One at a time, candidates from 10 crystals that contain sulfur are calculated with r2SCAN in the unnamed code, until one shows a minimum direct gap of 1.8 eV within 0.1 eV. The calculations start from structures that had already been relaxed with PBEsol.

For each candidate, the mean atomic mass is already known:

| candidate | structure | mean atomic mass (u) |
|---|---|---|
| Cs4P2S5 | Cm | 68.54 |
| Cd5Se2S3 | R3m | 81.62 |
| Pb3TeSeS | P3m1 | 143.37 |
| CuBiS2 | Pnma | 84.16 |
| WPbS4 | I4_1/a | 86.55 |
| Zn2CdSe2S | P3m1 | 72.20 |
| AlBiS3 | R3c | 66.43 |
| Sc2CuAgS4 | I-4 | 48.70 |
| TaCu3S4 | P-43m | 62.48 |
| Bi2Sb2Te5S | Cm | 133.15 |

For crystals that contain sulfur, earlier results suggest that the minimum direct gap is mostly smaller where the mean atomic mass is higher. The choice of candidates follows this trend.

The search starts with Pb3TeSeS, whose minimum direct gap comes out as 0.7 eV.

That is too low, so a crystal with a lower mean atomic mass comes next: WPbS4, whose mean atomic mass is 86.55 u. It gives 1.2 eV.

The result is below the target. The next candidate, AlBiS3, has a lower mean atomic mass of 66.43 u and gives 2.2 eV.

On a straight line through the two latest results, the target corresponds to a mean atomic mass near 74.48 u. Next is Zn2CdSe2S, the closest of those left at 72.20 u. It gives 1.8 eV.

That matches the target of 1.8 eV, and the search stops with this crystal.